Screening of crystals that contain gallium for a target minimum direct gap

We sought, among 14 crystals that contain gallium, a crystal with a minimum direct gap of 2.05 eV, within 0.08 eV. The minimum direct gap was calculated for one candidate at a time with LDA in VASP. The table below gives the volume per atom of each candidate, taken from earlier calculations.

| candidate | structure | volume per atom (Å³) |
|---|---|---|
| Sc2GaN3 | C2/m | 10.39 |
| ScGaN2 | Cm | 12.07 |
| AlGa4InN6 | Cm | 11.57 |
| LaGaO3 | R-3c | 11.39 |
| Ga2TeSe | R3m | 26.16 |
| AlGaSbP | Pm | 23.73 |
| GaInCu2O4 | P-3m1 | 11.93 |
| ScZnGaO4 | R3m | 10.95 |
| Ga4TeSe2S | P3m1 | 24.01 |
| AlGa4N5 | R3m | 10.93 |
| GaN | NiAs type | 9.39 |
| GaAlAs2 | Pmc2_1 | 22.30 |
| Ga2Cu2Se3S | C2 | 20.08 |
| YScGaN3 | Cmmm | 11.64 |

Among crystals that contain gallium, a larger volume per atom has in earlier results mostly gone with a smaller minimum direct gap. The selection of candidates was guided accordingly.

1. The first candidate is Ga4TeSe2S, for which the minimum direct gap comes out at 0.53 eV.
2. Being below the target, this result points to a smaller volume per atom. ScGaN2, with 12.07 Å³, was therefore calculated next and gives 2.06 eV.

The search thus ends with this crystal, whose value agrees with the target of 2.05 eV within the tolerance.